Which strain along [0001] under uniaxial stress gives MgGeN2 (P3m1) the wanted mean nearest-neighbour distance?

For MgGeN2 (P3m1), the task is to find the strain along [0001] under uniaxial stress at which the mean nearest-neighbour distance comes to 1.8877 Å, give or take 0.0004 Å. The runs were done with PBE+D3 in VASP. Keep in mind that we can only run the calculations at -1.6, -0.8, 0, +0.8 and +1.6 %, so the answer has to be one of those settings.

Starting at 0 %, the value is 1.8830 Å. The current result is too low, and stretching a crystal usually moves its atoms apart. Putting those two together, the next setting to try was +1.6 %. It gave 1.8874 Å. This is close enough to the target of 1.8877 Å, and the search ends after two runs.